Which of 9 films that contain oxygen reaches an ionisation energy of 3.783 eV, within 0.200 eV? To answer this, the ionisation energy is calculated with r2SCAN in the unnamed code, one candidate after another.

The mean nearest-neighbour distance of each candidate, known from earlier calculations, is listed in the following table.

```
candidate        crystal structure    film  mean nearest-neighbour distance (Å)
MgZnO2(11-20)                 P3m1   6.6 Å                               1.9042
V2O5(100)                     Pmmn   5.3 Å                               1.6634
Ga2CO(11-20)                   R3m   8.2 Å                               1.9000
LuTaO4(010)                     Pc   5.0 Å                               1.9478
Cd2Ag3BiO6(010)               C2/m  10.1 Å                               2.1042
Al2In2S5O(100)                  C2   9.1 Å                               2.1920
LaNbO4(110)                   C2/c   9.8 Å                               1.9507
BaSrO2(11-20)                 R-3m   5.7 Å                               2.5448
Hf2N2O(100)                   C2/m  17.8 Å                               2.0955
```

For films that contain oxygen, earlier results indicate that a larger mean nearest-neighbour distance mostly comes with a lower ionisation energy. This relation is used to direct the search. The search begins with LuTaO4(010), whose ionisation energy comes out as 7.767 eV. The result is too high, so a candidate with a larger mean nearest-neighbour distance is needed, and BaSrO2(11-20), at 2.5448 Å, gives 2.681 eV. This falls short of the target, and the search therefore turns to a crystal with a smaller mean nearest-neighbour distance, namely Al2In2S5O(100) (2.1920 Å). Its result is 5.789 eV. After three runs, the search ends without a match. Taken together with the rule that guided the selection, the results so far place the wanted crystal at a mean nearest-neighbour distance between 2.1920 Å and 2.5448 Å, yet none of the candidates still untried falls within that interval. The closest result obtained was that of BaSrO2(11-20), at 2.681 eV.